Using PBE+D3(BJ) in VASP, we look for the pressure at which the lattice parameter b of PtSnSe2S2 (Pm) equals 3.7238 Å to within 0.0020 Å. We can run the calculation at 0, 2, 4 and 8 GPa, and at no other setting.

The first run, at 4 GPa, gives 3.7037 Å. The result so far is too low, and pressure usually shortens the lattice parameters. On that basis the search continues with 2 GPa, which returns 3.7145 Å.

A straight line through the last two runs reaches the target at about 0.3 GPa. The nearest available setting is 0 GPa, which gives 3.7231 Å. This is within the tolerance, so the search ends here.